Which of the crystals that contain nitrogen has the density we are after?

The task is to find which of 12 crystals that contain nitrogen has a density of 7.08 g/cm³, within 0.30 g/cm³. We shall calculate the density with MACE-MPA-0 in MACE 0.3.16, taking one candidate after another.

The mean atomic mass is already known for all the candidates. It is listed below.

```
candidate,structure,mean atomic mass (u)
Hf3CrC2N2,P4mm,79.9
HfTi4Cr2N7,R3m,40.9
Si5SnN8,Pm,26.5
CrWN2,P-62m,66.0
ZrTi3N4,Pm-3m,36.4
Co3N,P6_322,47.7
Sc3AlGaN5,Imm2,30.2
Ge4SN4O,Cm,39.5
NbVCN,Pm,42.5
CeN,rock salt,77.1
Zr4HfN5,C2/m,61.3
Ge2PNO,Cc,41.2
```

Earlier results for crystals that contain nitrogen show that those with a higher mean atomic mass mostly have a higher density. We use this to guide our choice.

First, CeN: the calculation gives 7.97 g/cm³.

The result is above the target, so the next candidate should have a lower mean atomic mass. We choose CrWN2, with 66.0 u, and get 12.09 g/cm³.

With CrWN2, we have moved away from the target despite the rule of thumb. The mean atomic mass alone does not decide the result, and we carry on searching. We are above the target, so we go to ZrTi3N4, whose mean atomic mass is lower at 36.4 u. This gives 5.81 g/cm³.

The last two results define a straight line that reaches the target at a mean atomic mass of about 42.4 u. NbVCN, with 42.5 u, is the closest of the remaining crystals, and it gives 6.86 g/cm³.

This is close enough, so this crystal is our answer after four runs.